Selecting from point defects in crystals that contain oxygen by change in volume per atom

The aim is to find which of 12 point defects in crystals that contain oxygen has a change in volume per atom of 14.42 %, to within 0.40 %. The change in volume per atom is calculated for one candidate at a time with PBE in Quantum ESPRESSO 7.5. The candidates and their distance to the site's neighbours, taken from earlier calculations, are shown below.

```
candidate,crystal structure,defect,mean distance to neighbours (Å)
ScAl2InO6,R3,"W-doped, cell of 40 atoms",2.120
NaLiNb2O6,R3,"W-doped, cell of 40 atoms",1.916
HfGe2SnO8,I-4,"Ga-doped, cell of 48 atoms",1.888
PbTiO3,P4mm,"Bi-doped, cell of 30 atoms",2.105
NaFeO2,C2/m,"Cd-doped, cell of 32 atoms",2.298
SiGeO4,Cmmm,25% Sb,2.058
VAl3O6,R3,"Ti-doped, cell of 40 atoms",2.004
Mg4ZnO5,C2/m,"H-doped, cell of 30 atoms",2.230
BaZrO3,cubic perovskite,16.7% As,2.694
MgZnO2,P3m1,25% La,2.375
Li2NbMn3O8,C2/m,"Mg-doped, cell of 28 atoms",2.105
NaAlO2,R-3m,"Cd-doped, +1.2% biaxial strain in the (0001) plane, cell of 28 atoms",2.189
```

For point defects in crystals that contain oxygen, previous results suggest that the change in volume per atom is mostly larger when the distance to the site's neighbours is larger, and the candidates are chosen with this in mind. Bi-doped PbTiO3 is tried first and gives 5.95 %. Too low, so MgZnO2 with 25% La is chosen next for its larger distance to the site's neighbours of 2.375 Å. Its result is 8.42 %. The value is below the target. The next candidate has a larger distance to the site's neighbours: BaZrO3 with 16.7% As, at 2.694 Å, which gives 14.43 %. This is the crystal being sought, so the search ends here.